The aim was to find the biaxial strain in the (0001) plane at which the mean nearest-neighbour distance of YScO3 (P6_3/mmc) reached 2.1274 Å, within 0.0004 Å. Calculations with LAK in VASP 6.6.1 were used to answer this. Runs were possible only at the following settings: -1.5, 0, +1.5 and +3 %.

Starting at 0 %, the calculated value was 2.1256 Å. At this point the result was too low. It is known that stretching a crystal usually moves its atoms apart. The search therefore moved to +1.5 %, which gave 2.1276 Å. This value was accepted as within the tolerance, which ended the search. Between the runs made, the value of exactly 2.1274 Å corresponded to about +1.35 %.